Which pressure brings the volume per atom of SiO2 (P6_322) to 14.77 Å³, within 0.10 Å³, can be answered with PBE calculations in VASP 6.6.1, and that is what was done here. We can run the calculation at 0, 2, 4, 6 and 8 GPa and at no other setting.

The search begins at 0 GPa, which gives 16.28 Å³. At this point the result is too high. We know that pressure lowers the volume per atom, so the search moves to 2 GPa, and that run gives 15.39 Å³. From a straight line through the last two runs, the target should be met at around 3.4 GPa. The closest setting is 4 GPa, and it gives 14.74 Å³. This is close enough to the target of 14.77 Å³, and the search ends after three runs.